Search over strain along [100] under uniaxial stress for a chosen volume per atom of Rb4SnO4 (P-1)

The task is to find the strain along [100] under uniaxial stress at which the volume per atom of Rb4SnO4 (P-1) reaches 23.96 Å³, within 0.01 Å³. Calculations with MACE-MPA-0 in MACE 0.3.16 answer this. Calculations are available only at 0, +1, +2 and +3 %.

The first run is at 0 %. It gives 23.89 Å³. A result that is too low calls for a change of setting. The change is chosen because stretching a crystal usually gives it more volume. +1 % is taken next. It yields 23.96 Å³. The result matches the target of 23.96 Å³ within the tolerance. No further run is needed.